MgZn3S4 (P-43m): finding the biaxial strain in the (111) plane that gives the wanted mean nearest-neighbour distance

At what biaxial strain in the (111) plane does the mean nearest-neighbour distance of MgZn3S4 (P-43m) come to 2.3580 Å within 0.0009 Å? I determined this with PBE calculations in VASP. The available runs cover -1.5, -1, -0.5 and 0 % and nothing in between.

Starting at 0 %, I obtain 2.3764 Å. With the value too high, I used what is known from physics: stretching a crystal usually moves its atoms apart. That pointed me to -1 %, and the run gave 2.3636 Å. A linear estimate gives about -1.44 %. The nearest available setting is -1.5 %, and there the value is 2.3574 Å. That is within the tolerance, so I ended the search here after three runs.